Target: a volume per atom of 14.689 Å³ ± 0.030 Å³ for TiTaNbRu3 (Amm2). The setting varied is biaxial strain in the (010) plane, and each run is a PBEsol calculation in VASP 6.6.1. The available settings are limited to -3.6, -2.4, -1.2 and 0 %.

Run 1 is at 0 % and gives 15.010 Å³.

The current value is too high, and stretching a crystal usually gives it more volume. The search therefore continued with −1.2 %, which produced 14.834 Å³.

The last two runs, joined by a straight line, point to about −2.2 %. Taking the nearest available setting, −2.4 %, gives 14.672 Å³.

As this is close enough to the target of 14.689 Å³, no further runs were needed.